Searching crystals that contain scandium for a target volume per atom

The aim is to find, among 12 crystals that contain scandium, one with a volume per atom of 20.1 Å³, to within 0.4 Å³. Candidates are calculated one after another with PBE, using VASP.

We already have the mean atomic mass for all candidates, as listed here.

```
candidate,mean atomic mass (u)
Sc3As (Fm-3m),52
ScAl (rock salt),36
ScAl2P3 (R-3m),32
Sc2TaO2 (P6/mmm),61
Sc2F3 (P-3m1),29
Sc3Be (Cu3Au type),36
ScBr (WC type),62
ScPt (CsCl type),120
Sc4SiS2 (P3m1),39
Sc2AsSe (P-4m2),61
ScSi2O3 (I4/mmm),25
Sc2H3F3 (P-4m2),19
```

Earlier results for crystals that contain scandium show that those with a higher mean atomic mass mostly have a larger volume per atom. This guides the choice of the next candidate. For ScBr, the first candidate, the result is 21.3 Å³. Since the value lies above the target, we take Sc3As, whose mean atomic mass is lower at 52 u. Its result is 20.1 Å³. So this crystal meets the target 20.1 Å³, and no further candidates need to be checked.